**The pressure at which IrMoSiGe (Pmm2) reaches a chosen lattice parameter c**

At which pressure does the lattice parameter c of IrMoSiGe (Pmm2) come to 12.73 Å, within 0.01 Å? This is determined here with PET-OMAD-S calculations carried out in UPET. For this question, the available settings are 0, 3, 6 and 9 GPa. Runs at any setting in between cannot be made.

The search begins at 0 GPa, where the result is 12.84 Å. Pressure usually shortens the lattice parameters, as is known from physics. With the current value too high, this fixes the side on which the next setting lies, and 3 GPa was therefore run. Its result was 12.78 Å. By a linear estimate from the two most recent runs, the target lies at about 5.5 GPa. The calculation at the nearest available setting, 6 GPa, gives 12.73 Å. This is within the tolerance, and the search ends here after three runs.